# Adjusting pressure to reach a target mean nearest-neighbour distance in Cd2SeS (P3m1)

Target for this search: a mean nearest-neighbour distance of 2.5285 Å for Cd2SeS (P3m1), within 0.0010 Å, set by choosing the pressure. The runs are done with Stillinger-Weber in LAMMPS. Runs are possible only at the following settings: 0, 0.5, 1, 1.5 and 2 GPa.

The first run, at 0 GPa, gives 2.5503 Å. Our value at this stage is too high, and pressure usually brings the atoms closer together. The next setting is therefore 1 GPa, with a result of 2.5360 Å. Following a linear estimate from the last two results, the target lies near 1.52 GPa, so the next run is at 1.5 GPa. It gives 2.5292 Å. Being within the tolerance, this result concludes the search.